I searched for the pressure that gives Cu3Au4PdSn4 (C2/m) a lattice parameter c of 5.699 Å, accepting a deviation of 0.006 Å. All runs used r2SCAN with the unnamed code. It should be said that the calculations are restricted to 0, 1.5, 3 and 6 GPa.

At 0 GPa, the calculation gives 5.823 Å. At this point the result is too high. It is known that pressure usually shortens the lattice parameters, so the search moves to 1.5 GPa. This gives 5.788 Å.

A straight line through the last two runs reaches the target at about 5.3 GPa. The nearest available setting is 6 GPa, which gave 5.699 Å. That is close enough to the target of 5.699 Å, and the search concludes after three runs.